Matching a chosen density of states near the Fermi level among crystals that contain tantalum: a worked exercise

Our target is a density of states near the Fermi level of 0.74 states/eV per atom, with a tolerance of 0.01 states/eV per atom. The candidates are 8 crystals that contain tantalum. We compute their densities of states near the Fermi level one by one with LDA in GPAW 26.7.0. Before these calculations, all structures had been relaxed with r2SCAN+rVV10. The mean atomic mass of each candidate is already known. It is listed below.

```json
[
  {"candidate": "TaReTeS3", "structure": "P3m1", "mean atomic mass (u)": 98},
  {"candidate": "TaWTeS3", "structure": "P3m1", "mean atomic mass (u)": 98},
  {"candidate": "TaNbTe3S", "structure": "P3m1", "mean atomic mass (u)": 115},
  {"candidate": "TaSi2C3", "structure": "P3m1", "mean atomic mass (u)": 46},
  {"candidate": "Ti2TaSe6", "structure": "C2/m", "mean atomic mass (u)": 83},
  {"candidate": "TaSi3Ge2C2", "structure": "P3m1", "mean atomic mass (u)": 54},
  {"candidate": "TaSiC2", "structure": "Pmm2", "mean atomic mass (u)": 58},
  {"candidate": "TaMoTeS3", "structure": "P3m1", "mean atomic mass (u)": 83}
]
```

For crystals that contain tantalum, earlier results link the mean atomic mass to the density of states near the Fermi level. A higher mean atomic mass mostly comes with a higher density of states near the Fermi level. The search follows this trend. We start with TaSiC2. The calculation gives 0.35 states/eV per atom. We are below the target. We therefore move to a higher mean atomic mass. The candidate TaReTeS3 has 98 u and gives 0.74 states/eV per atom. The value matches the target within the tolerance. This crystal is the one sought, found after two runs.